**Crystals that contain germanium: search by elastic constant C11**

We search 15 crystals that contain germanium for one with an elastic constant C11 of 221.1 GPa, within 10.0 GPa, and calculate each candidate in turn with SevenNet-0 in SevenNet 0.13.0.

The following table gives the formation energy of the candidates, taken from earlier calculations.

```
candidate      structure  formation energy (eV/atom)
CoRuSiGe            P4mm                     -0.3316
MgGeO2              R-3m                     -1.5729
Co4GeAs            P-6m2                     -0.1025
PdRuGe            P4/nmm                     -0.3154
Ti3Pt3Si2Ge          P-6                     -0.9298
Si4GeSn3              R3                      0.2758
Zr4ZnGeC2          P-6m2                     -0.7125
ThCo2Ge2          P4/nmm                     -0.6465
YTaSiGeO8            I-4                     -2.6707
MgGeN2             I-42d                     -0.6058
ZrGeO4             I-4m2                     -2.3931
LaFeGe             P-62m                     -0.3897
TiSi3Ge4           P-43m                      0.1555
Ge3Sn3N8            R-3m                      0.1002
InGe         zinc blende                      0.1632
```

We choose candidates using a trend from earlier results for crystals that contain germanium: where the formation energy is higher, the elastic constant C11 is mostly lower.

We begin with YTaSiGeO8 and obtain an elastic constant C11 of 302.5 GPa.

Too high, so we pick MgGeO2, with a higher formation energy of -1.5729 eV/atom, and get 213.4 GPa.

This is the crystal we look for, and no further candidates are needed.